The study searches 11 crystals that contain tellurium for one with an effective electron mass of 0.300 mₑ, within 0.010 mₑ. We compute the effective electron mass for one candidate after another, using LDA in SIESTA. Previous calculations supply the minimum direct gap for each candidate, listed here.

| candidate | structure | minimum direct gap (eV) |
|---|---|---|
| Pb3TeSeS | P3m1 | 0.4 |
| Cd2PbTe2Se | Imm2 | 1.1 |
| Al4TeSe2S | R3m | 1.3 |
| Cd5HgTe6 | P3m1 | 0.4 |
| Cd4TeSe2S | Cm | 0.5 |
| Mg7PbTe2Se6 | Amm2 | 2.1 |
| SrTe | rock salt | 2.6 |
| LiIn3P2Te2 | P-4m2 | 0.8 |
| Cd2Pb2TeSeS2 | Amm2 | 0.8 |
| Zn6TeSe5 | R3 | 1.2 |
| In2CdTe4 | I-4 | 0.7 |

Among crystals that contain tellurium, a larger minimum direct gap mostly goes with a larger effective electron mass, according to earlier results. The search uses this to pick the next candidate. For In2CdTe4, the first candidate, we obtain an effective electron mass of 0.073 mₑ. Too low. The next candidate, Al4TeSe2S, has a larger minimum direct gap (1.3 eV) and yields 0.406 mₑ. A linear estimate from the last two results suggests a minimum direct gap of about 1.1 eV. Among those left, Cd2PbTe2Se is nearest, at 1.1 eV. Its result is 0.303 mₑ. This crystal is the one the search looks for, so it ends here.